**Identifying, among crystals that contain hafnium, a crystal with a given band gap**

Among 13 crystals that contain hafnium, a crystal with a band gap of 2.2 eV, within 0.2 eV, was sought by calculating the band gap of one candidate after another with LDA in GPAW. All calculations start from geometries that had been relaxed with PBEsol. The mean atomic mass of each candidate is already known and is listed in the following table.

| candidate | structure | mean atomic mass (u) |
|---|---|---|
| HfSnPb2O6 | Amm2 | 80.8 |
| HfZnO3 | R-3 | 58.4 |
| Zr4Hf2CS5 | P3m1 | 74.5 |
| ZrHfO4 | P-4m2 | 55.6 |
| HfTiO4 | P2_12_12 | 48.4 |
| Zr2HfTiO8 | Pm | 44.7 |
| HfTi2O6 | C2 | 41.1 |
| Ba2SrHf3O9 | P4/mmm | 69.4 |
| Zr2HfN3 | Immm | 67.2 |
| HfRhGe | P-62m | 118.0 |
| HfTiN2 | P-6m2 | 63.6 |
| ZrHf2PdSi4 | Pm | 83.4 |
| HfSnPb2O6 | I4mm | 80.8 |

For crystals that contain hafnium, earlier calculations indicate that the band gap is mostly smaller where the mean atomic mass is higher. The search made use of this. Starting with HfTiO4, the calculation gives a band gap of 2.7 eV. As the value is above the target, ZrHfO4 is chosen next for its higher mean atomic mass of 55.6 u, and it gives 4.2 eV. The outcome for ZrHfO4 runs counter to the expected trend, so the mean atomic mass cannot be the sole guide. Since the value exceeds the target, the next candidate is HfSnPb2O6 (I4mm), whose mean atomic mass is higher at 80.8 u. Its result is 2.3 eV. Its result meets the target of 2.2 eV within the tolerance, which identifies it as the crystal sought.